The lattice parameter b of ZrFe3Mo3Si6 (Cmm2) is to be brought to 8.78 Å, within 0.02 Å, by a suitable choice of pressure. The calculations use PBE in the unnamed code. Only the settings 0, 5, 10, 15 and 20 GPa are available for runs.

Starting at 0 GPa, the calculation gives 9.04 Å. Here the value is too high, and pressure usually shortens the lattice parameters. This points to 10 GPa as the next setting, which yields 8.87 Å. Drawing a straight line through the two latest points puts the target at roughly 15.3 GPa. At 15 GPa, the nearest available setting, the result is 8.79 Å. The result lies within the tolerance, and the search stops here.